# Finding the strain along [110] under uniaxial stress that gives SiO2 (rutile) a chosen isotopically pure lattice thermal conductivity at 300 K

Calculations with PET-OMAD-S, run in UPET 0.3.1, can tell us at which strain along [110] under uniaxial stress the isotopically pure lattice thermal conductivity at 300 K of SiO2 (rutile) comes to 90.99 W/(m K), within a tolerance of 0.90 W/(m K). It helps to keep in mind that the calculations cover just -3.6, -2.4, -1.2 and 0 %, and nothing beyond these settings.

A first calculation at -3.6 % yields 100.91 W/(m K). The first run already used a setting at one end of the available range, and its result came out too high. That leaves only settings on one side to try, so the next run uses -1.2 %. It gives 90.65 W/(m K). The target of 90.99 W/(m K) has now been reached closely enough, and the search finishes after two runs. The runs also allow an interpolated estimate: exactly 90.99 W/(m K) at about -1.28 %.